## Finding the strain along [001] under uniaxial stress that gives GeSn2N4 (P2_1/m) the wanted band gap

For GeSn2N4 (P2_1/m), the band gap should come to 0.570 eV, within 0.008 eV, and the task is to find the strain along [001] under uniaxial stress that does this. Calculations are made with LDA in SIESTA. These calculations start from structures relaxed earlier with r2SCAN. The calculations can be set up at -1.5, 0, +1.5 and +3 %, and at no other settings.

First run: at 0 %, the value is 0.527 eV. The value is too low, but one point does not show the direction. I try +3 % next, which gives 0.405 eV. Linearly, the last two runs point to about −1.1 %. The run at −1.5 %, as close as the settings allow, gives 0.569 eV. This lies within the tolerance of the target, so the search ends here.